# Searching crystals that contain hafnium for a chosen band gap

This search goes through 10 crystals that contain hafnium to find one with a band gap of 2.5 eV, within 0.2 eV. Candidates are calculated one by one with PBE, using CP2K 2026.2. The table below lists the mean nearest-neighbour distance for each candidate. These values come from earlier calculations.

```
candidate,mean nearest-neighbour distance (Å)
BaHfS3 (P3m1),2.68
ZrHfAlN3 (P3m1),2.16
HfNiGe (half-Heusler),2.54
ZrHf2SiO8 (I-4m2),1.85
K2HfF6 (C2/c),2.22
SrHf2PbO6 (I-42m),2.20
ZrHfSiGe (Pmmm),2.74
HfTiPb2O6 (I4/m),2.15
ZrHf2SnO8 (P1),2.05
Hf2Ag (I4/mmm),3.02
```

To decide which candidate to try, we use what is known about crystals that contain hafnium. Earlier results show that those with a larger mean nearest-neighbour distance mostly have a smaller band gap.

We start with K2HfF6, which gives 6.6 eV. The value exceeds the target, so a crystal with a larger mean nearest-neighbour distance comes next. For ZrHfSiGe, with 2.74 Å, the result is 0.0 eV. From the last two results, a straight line points to a mean nearest-neighbour distance near 2.54 Å. HfNiGe is nearest among those left, with 2.54 Å, and gives 0.6 eV. No crystal was found. To see why the search stops, compare two facts. First, the results so far and the search rule require a mean nearest-neighbour distance between 2.22 Å and 2.54 Å. Second, none of the candidates not yet tried lies in that range. The result nearest to the range was 0.6 eV, for HfNiGe.